Among 16 crystals of the CdI2 type, I look for a bulk modulus of 27.8 GPa within 2.0 GPa. Each candidate is calculated in turn with r2SCAN+D3(BJ) in VASP 6.6.1.

For each candidate, earlier calculations provide the mean nearest-neighbour distance, which I list below.

```
candidate  mean nearest-neighbour distance (Å)
ZrS2                                      2.56
TiTe2                                     2.76
HfS2                                      2.53
SiO2                                      1.79
ZrTe2                                     2.90
PdTe2                                     2.71
PtS2                                      2.39
ZrSe2                                     2.69
HfSe2                                     2.66
TiSe2                                     2.55
MgCl2                                     2.49
MgBr2                                     2.66
RuSe2                                     2.48
TiS2                                      2.42
SiSe2                                     2.46
BeCl2                                     2.25
```

I guide the selection by a trend seen in earlier results for crystals of the CdI2 type: a larger mean nearest-neighbour distance mostly comes with a lower bulk modulus.

For the first candidate, ZrSe2, the calculation gives 34.6 GPa.

Too high. A crystal with a larger mean nearest-neighbour distance comes next, namely TiTe2 at 2.76 Å, which gives 33.0 GPa.

With the result above the target, I move to ZrTe2, whose mean nearest-neighbour distance of 2.90 Å is larger. The calculation gives 26.9 GPa.

I therefore take this crystal as the one I was looking for, since its result meets the target within the tolerance. In total I made three runs.